## Screening of crystals that contain thallium by elastic constant C44

Of 8 crystals that contain thallium, the one whose elastic constant C44 equals 10.19 GPa to within 0.40 GPa is to be identified. Calculations are done singly, with PET-OMat-S+D3(BJ) using UPET 0.3.1.

The table below lists the formation energy of the candidates, taken from previous calculations.

| candidate | formation energy (eV/atom) |
|---|---|
| LuTlPI (R3m) | -1.05 |
| LiTlC (half-Heusler) | 0.72 |
| CsTlICl (P4mm) | -1.52 |
| GaTlTeSe (P-6m2) | -0.24 |
| GaTlS2 (P-6m2) | -0.41 |
| Ga2Tl2Se3S (P3m1) | -0.33 |
| TlAgHg2Te4 (I-42m) | -0.06 |
| GaTlSeS (P-6m2) | -0.35 |

The choice is guided by a trend seen in earlier results for crystals that contain thallium: where the formation energy is higher, the elastic constant C44 is mostly higher as well. For GaTlSeS, the first candidate, the calculation gave 7.46 GPa. As the value is too low, the search moved to a higher formation energy, choosing GaTlTeSe (-0.24 eV/atom). The calculation gave 10.62 GPa. Too high. Following the rule of thumb, Ga2Tl2Se3S was chosen next for its lower formation energy of -0.33 eV/atom, and it gave 10.43 GPa. This identifies the crystal in question, and no further candidates were examined.